Finding the share of Ir replaced by Ag that gives Mn3IrN (Pm-3m) its target lattice parameter c

The question for Mn3IrN (Pm-3m) is at which share of Ir replaced by Ag its lattice parameter c reaches 6.8256 Å, within 0.0090 Å. We answer it with PBE calculations in Quantum ESPRESSO. For this study, runs are limited to 0, 33.3, 66.7 and 100 %, with nothing in between.

At 66.7 %, the first result is 6.8820 Å.

Since the result is too high and a single run gives no direction, we add a run at 100 %, which gives 6.9378 Å.

A straight line through the last two runs reaches the target at about 33 %. The nearest available setting is 33.3 %, which gives 6.8318 Å.

Close enough to the target of 6.8256 Å, so we are done after three runs.

To keep things easy to follow, all runs so far are collected below in the order they were done.

```
share replaced (%)   c (Å)
66.7                6.8820
100                 6.9378
33.3                6.8318
```